Which of these 14 crystals that contain tungsten has a Debye temperature of 370 K, within 3 K? I answered this with EAM calculations in LAMMPS 22 Jul 2025, one candidate after another. Earlier calculations give the following volume per atom for the candidates:

| candidate | structure | volume per atom (Å³) |
|---|---|---|
| TaW2Mo | Pmmm | 16.276 |
| Ta2WMo | Immm | 16.743 |
| TaW2Mo2 | Cm | 16.187 |
| TaW5 | Cmmm | 16.135 |
| Ti2TaW5 | I4/mmm | 16.460 |
| TiTaW2 | P4mm | 16.669 |
| TiTa2W3 | P2/m | 16.757 |
| AlNiWMo | F-43m | 15.451 |
| CoW7 | C2/m | 15.579 |
| Ta3AgW4 | Pm | 16.983 |
| TaW5Mo2 | I4/mmm | 16.077 |
| TiTaW6 | Pmmm | 16.226 |
| W4Mo3 | Fmm2 | 15.809 |
| TaWMo3 | Cm | 16.093 |

For crystals that contain tungsten, earlier results suggest that the Debye temperature is mostly lower when the volume per atom is larger. I pick the next candidate with this in mind.

My first calculation is for TaW2Mo. The result is 357 K.

To bring the value up I go to a smaller volume per atom: TaWMo3 at 16.093 Å³ gives 389 K.

Going by a straight line through the last two results, the target lies near a volume per atom of 16.202 Å³. The closest remaining candidate is TaW2Mo2, at 16.187 Å³, which gives 371 K.

That matches the target of 370 K, so the search ends here after three runs.